Biaxial strain in the (0001) plane as a means to set the strain normal to the plane of LaZrBr2 (R3m)

This section finds the biaxial strain in the (0001) plane at which LaZrBr2 (R3m) has a strain normal to the plane of -0.443 %, within 0.060 %. The runs use LDA in CP2K. The calculations cover only the settings -1, -0.5, +0.5 and +1 %.

A first run is made at -0.5 %. The result is 0.327 %. The result so far is too high. Since a crystal that is stretched in a plane usually gets thinner across it, the next setting is +0.5 %. It gives -0.311 %. This is closer, but still short of the target. The next run goes on to +1 %. It gives -0.628 %. The best available setting is +0.5 %, with -0.311 %. It is not within the tolerance of the target, -0.443 %. The target falls between the results of the neighbouring settings +0.5 % and +1 %. Interpolating linearly between them gives about +0.71 %.